Task: find the pressure that gives SiGeO4 (P-6m2) a band gap of 4.85 eV, within 0.02 eV. The answer comes from LAK calculations done in VASP. Runs can only be done at 0, 2, 4 and 8 GPa.

The first run, at 4 GPa, gives 4.95 eV.

The result is too high, but a single run does not show the direction. The next run, at 8 GPa, gives 5.10 eV.

By a linear estimate from the last two runs, the target lies at about 1.3 GPa. The next run uses the nearest setting, 2 GPa, and gives 4.86 eV.

That meets the target within the tolerance, so the search finishes with three runs.